Finding a crystal with a chosen band gap among crystals of space group Fm-3m

We have 10 crystals of space group Fm-3m. We want one with a band gap of 2.598 eV, give or take 0.200 eV. Each candidate is calculated in turn, using r2SCAN in GPAW. A note on structures. These were relaxed with PBEsol before the calculations here. Each candidate's mean atomic mass is known in advance. The table gives it:

```json
[
  {"candidate": "In3Bi", "mean atomic mass (u)": 138},
  {"candidate": "Rb2KVF6", "mean atomic mass (u)": 37},
  {"candidate": "Cs2NaLuCl6", "mean atomic mass (u)": 68},
  {"candidate": "ScPb2PS6", "mean atomic mass (u)": 68},
  {"candidate": "RbKMg2F6", "mean atomic mass (u)": 29},
  {"candidate": "Nb3Al", "mean atomic mass (u)": 76},
  {"candidate": "Ca6ZrO8", "mean atomic mass (u)": 31},
  {"candidate": "V3W", "mean atomic mass (u)": 84},
  {"candidate": "Cs2NaLaCl6", "mean atomic mass (u)": 64},
  {"candidate": "Tl2SnCl6", "mean atomic mass (u)": 82}
]
```

For crystals of space group Fm-3m, past results show a trend. When the mean atomic mass is higher, the band gap is mostly smaller. We let this guide the search.

We begin with Nb3Al. Its calculated band gap is 0.000 eV. To bring the value up, the next candidate has a lower mean atomic mass: Rb2KVF6 (37 u). The result is 0.000 eV. Since the value is too low, a crystal with a lower mean atomic mass is chosen next. This is RbKMg2F6, with 29 u, and it gives 8.302 eV. From a straight line through the last two results, we expect the target near a mean atomic mass of 34 u. Among those left, Ca6ZrO8 is nearest, with 31 u. There we get 4.658 eV. After four runs, the search stops here. The results so far and the search rule point to a mean atomic mass between 31 u and 37 u. None of the untried candidates has a value in that range. The closest result was that of Ca6ZrO8, at 4.658 eV.